Which of 9 crystals of two elements has an elastic constant C13 of 43.75 GPa, within 5.00 GPa? To find out, I calculated the elastic constant C13 for one candidate at a time. I used MACE-MPA-0 in MACE. The table below lists the volume per atom of each candidate. These values come from earlier calculations.

| candidate | volume per atom (Å³) |
|---|---|
| Cu3Ir (P6_3/mmc) | 12.637 |
| LiC (I4_1/acd) | 11.806 |
| Cd7Si (P4/mmm) | 21.913 |
| SnS2 (I-42d) | 29.734 |
| CoAg (P4/nmm) | 14.677 |
| NbO2 (rutile) | 12.227 |
| Ti2In (P6_3/mmc) | 18.515 |
| CdO (wurtzite) | 17.035 |
| Ni2Rh7 (P-31m) | 13.627 |

We use a trend to guide the search. For crystals of two elements, earlier results link a larger volume per atom to a lower elastic constant C13 in most cases.

The search begins with Cu3Ir. Its elastic constant C13 is 105.28 GPa. This is too high. The next choice is Ti2In, which has a larger volume per atom of 18.515 Å³. Its result is 49.38 GPa. This result is too high. So the next candidate should have a larger volume per atom. I chose Cd7Si, with a volume per atom of 21.913 Å³. It gives 37.61 GPa. After three runs, no matching crystal was found. The search rule and the earlier results set the expected volume per atom between 18.515 Å³ and 21.913 Å³. However, no untried candidate has a volume per atom in this interval. The nearest result belongs to Ti2In, with a value of 49.38 GPa.